At what pressure is the band gap of Sr2ZrTiO6 (Pmm2) equal to 2.446 eV, within 0.006 eV? PBEsol calculations in VASP give the answer. The available settings are 0, 2, 4, 6 and 8 GPa, and no others can be run.

Starting at 0 GPa gives 2.517 eV. Starting at the extreme setting left a value that is too high. Every remaining setting lies on one side. The next run uses 2 GPa and gives 2.502 eV. A straight line through the two latest runs points to about 9.5 GPa. The run at 8 GPa, closest to it, gives 2.398 eV. By a straight line through the last two points, the target lies at about 5.2 GPa. 6 GPa is the nearest setting and gives 2.428 eV. The last two results, joined by a straight line, hit the target at about 4.8 GPa. A run at 4 GPa, the nearest setting, gives 2.459 eV. Neither neighbour is within the tolerance: 4 GPa and 6 GPa bracket 2.446 eV but both miss. Closest: 4 GPa, at 2.459 eV. A straight line between the two gives roughly 4.8 GPa.